This page records a search for the pressure that brings the volume per atom of LaSe (rock salt) to 25.87 Å³ (tolerance 0.20 Å³), using PBEsol as implemented in Quantum ESPRESSO 7.5. Calculations are available only at 0, 1.5, 3 and 6 GPa.

The value obtained at 0 GPa, the starting point, is 27.28 Å³. The result up to this point is too high. Given that pressure lowers the volume per atom, the setting 1.5 GPa is taken next, and it gives 26.77 Å³. According to a straight line through the last two values, the target should be met at roughly 4.1 GPa. The run at 3 GPa, the nearest setting available, gives 26.32 Å³. Since the last change was in the correct direction but insufficient, 6 GPa is tried next and yields 25.52 Å³. The target of 25.87 Å³ lies between the results for 3 GPa and 6 GPa, which are neighbouring settings, but neither result falls within the tolerance. The closer of the two is 6 GPa, with 25.52 Å³. Linear interpolation between the two results places the target at about 4.7 GPa.